Finding a crystal with the wanted density among crystals that contain aluminium

Which of these 16 crystals that contain aluminium reaches a density of 3.29 g/cm³, within 0.10 g/cm³? We find out by running rev-vdW-DF2 in VASP 6.6.1 on one candidate after another.

Each candidate's mean atomic mass is known in advance, and the table lists it.

```
candidate	structure	mean atomic mass (u)
AlN	wurtzite	20.49
ScAlBN3	P3m1	20.79
AlBAs2	Pmm2	46.91
AlAgSb2Se5	P3m1	85.91
AlPSe3	R-3	58.97
AlTlPN	P3m1	69.09
AlB5Sb6	Pm	67.63
Al2Ge2Se5	P-3m1	66.01
AlGaSbP	Pmm2	62.36
AlGaBAs3	Cm	55.38
Cr3AlCl4O4	Amm2	32.40
AlGa2N3	Imm2	34.74
AlB3N4	Pm	14.43
AlAs	rock salt	50.95
Al2CuGeTe5	P3m1	92.02
Sc6Al2O	Fm-3m	37.74
```

Among crystals that contain aluminium, a higher mean atomic mass mostly goes with a higher density, according to earlier results. That helps us pick the next candidate.

First up is AlB5Sb6, with a density of 5.60 g/cm³.

Above the target, so we choose AlN, whose mean atomic mass of 20.49 u is lower, and obtain 3.23 g/cm³.

Close enough to 3.29 g/cm³. This crystal is the one we were after.